For Si3GeSn2N8 (Pm), the biaxial strain in the (001) plane is sought at which the density equals 4.609 g/cm³ within a tolerance of 0.010 g/cm³. The density is calculated with PBEsol using VASP 6.6.1. Calculations are available only at 0, +1.2, +2.4 and +3.6 %.

Initially, a run is made at 0 %. It returns 4.806 g/cm³. Stretching a crystal usually lowers its density, as is known. As the value so far is too high, the search continues with +1.2 %, which produces 4.737 g/cm³. A linear estimate from the last two runs places the target at about +3.4 %. The run is made at +3.6 %, the nearest available setting, and gives 4.615 g/cm³. The value is thus close enough to the target of 4.609 g/cm³, and the search concludes.